### Search among crystals of space group I4/mmm for a crystal with a given density

Using VASP 6.6.1 with PBE, I determine which of 12 crystals of space group I4/mmm has a density of 5.42 g/cm³, to within 0.20 g/cm³, by calculating one candidate after another.

The table lists the known mean atomic mass of each candidate.

```
candidate,mean atomic mass (u)
KCd2P2,65
AuAs3,105
AlC2,17
NbW2,154
Si2C3,18
ScAs4,69
BaAg2As2,101
B3C,11
Ca2Zr2N,55
AlIn2Sb2As,96
Ge4P,64
ZnSn2N2,66
```

In earlier results for crystals of space group I4/mmm, the ones with a higher mean atomic mass have mostly shown a higher density. This guides which candidate I try next.

Run 1: ZnSn2N2, with a density of 6.34 g/cm³. Since the result exceeds the target, I choose Ca2Zr2N, with a lower mean atomic mass of 55 u. It yields 3.06 g/cm³. A straight line through the last two results puts the target at a mean atomic mass of about 63 u. Among the remaining candidates, Ge4P comes nearest (64 u). It gives 5.42 g/cm³. The result is close enough to 5.42 g/cm³, so this crystal is my answer.